Finding the pressure at which SiO2 (C222_1) has the desired lattice parameter a

For SiO2 (C222_1), the pressure is sought at which the lattice parameter a equals 4.687 Å to within 0.020 Å. The calculations use MACE-MPA-0 in MACE 0.3.16. The available settings are limited to 0, 1.5, 3 and 4.5 GPa, and no runs can be made at other values.

At 0 GPa, the first calculation yields 5.063 Å. It is known that pressure usually shortens the lattice parameters. With the current value too high, this points to 3 GPa as the next setting, which gives 4.780 Å.

Drawing a straight line through the last two results places the target at about 4.0 GPa. The run is made at 4.5 GPa, the nearest setting, and gives 4.680 Å. The target is 4.687 Å, and this result falls within the tolerance. The search ends after three runs.